We seek the share of Mg replaced by Zn at which MgO (rock salt) has a static permittivity of 20.45. A deviation of 0.80 is accepted. The static permittivity is calculated with PBEsol, using VASP. The choice of setting is limited. A run can be made at 0, 25, 50, 75 and 100 % only.

At 0 %, the starting point, the value is 9.98. The value from the first run is too low. That run used the outermost setting, so nothing lies further in that direction. We therefore turn to 25 %, and obtain 12.73. On a linear estimate, the target lies at about 95 %. The nearest setting we can use is 100 %. There the value is 25.39. A straight line through the two latest results suggests about 71 %. Since 75 % is the nearest setting, we run there. It gives 20.30. The result is close enough to 20.45. The search is complete after four runs.

The runs described so far are gathered in the table below, in their original order.

| share replaced (%) | static relative permittivity |
|---|---|
| 0 | 9.98 |
| 25 | 12.73 |
| 100 | 25.39 |
| 75 | 20.30 |